**Screening crystals that contain cobalt by Debye temperature**

The target is a Debye temperature of 223.6 K, with a tolerance of 5.0 K. There are 9 crystals that contain cobalt to choose from. Each Debye temperature comes from an EAM calculation in LAMMPS 22 Jul 2025.

Earlier calculations give the volume per atom for every candidate. They are listed here.

\begin{tabular}{lrr}
\hline
candidate & structure & volume per atom (Å³) \\
\hline
Fe2Co3Pt & Cmmm & 11.43 \\
Co10NiCu & P3m1 & 11.17 \\
FeCo2Pt & Pmm2 & 11.60 \\
Fe2Co2NiPt & Amm2 & 11.51 \\
FeCo2Pd & Pmm2 & 12.23 \\
FeCoNiPd & Pmmm & 12.31 \\
CoNiPt2 & Pmm2 & 12.81 \\
Co3Ni3Pt2 & P4mm & 11.65 \\
Co2CuAg3 & P2/m & 14.48 \\
\hline
\end{tabular}

Candidates are chosen with one trend in mind. In earlier results for crystals that contain cobalt, those with a larger volume per atom mostly show a lower Debye temperature.

The first crystal tried is FeCo2Pt, with a Debye temperature of 273.6 K. The value exceeds the target. The search moves to a larger volume per atom. FeCo2Pd has 12.23 Å³ and gives 325.3 K. FeCo2Pd did not follow the tendency. Its result is further from the target. The volume per atom is not the whole story, and the search goes on. Since the value exceeds the target, we move to a larger volume per atom and take Co2CuAg3, whose volume per atom is 14.48 Å³. The result is 221.1 K. The result is within the tolerance of the target. This crystal is the answer, found after three runs.